We search 11 crystals of four elements for one whose shear modulus equals 54.55 GPa within 3.00 GPa. Each candidate requires a calculation with SevenNet-l3i5, carried out in SevenNet 0.13.0.

The volume per atom of each candidate is known from earlier calculations and is listed in the following table.

| candidate | structure | volume per atom (Å³) |
|---|---|---|
| Nb3AlPtMo3 | R3 | 16.61 |
| HfTi4NbN6 | P3m1 | 10.20 |
| Al4CoNi2Pt | P4mm | 12.62 |
| NbVCo3Cu3 | P-4m2 | 12.04 |
| InCuAgPt | Pmmm | 16.57 |
| Bi4AsBrO4 | C2/m | 20.35 |
| Al3In5Sb5P3 | Pm | 30.10 |
| Mg2SiSnN4 | C2 | 12.51 |
| SiGe3N4O2 | P1 | 13.63 |
| TaWSi3Ge | Amm2 | 14.60 |
| ZrHf3Si2Ge2 | Pm | 18.01 |

Since earlier results for crystals of four elements show that a larger volume per atom mostly comes with a lower shear modulus, the candidates are chosen with this in mind.

For InCuAgPt, taken first, the result is 27.14 GPa. This is too low, so a crystal with a smaller volume per atom is chosen next: NbVCo3Cu3, with a volume per atom of 12.04 Å³. It gives 55.11 GPa. This crystal is therefore the one that was sought, and the search ends here.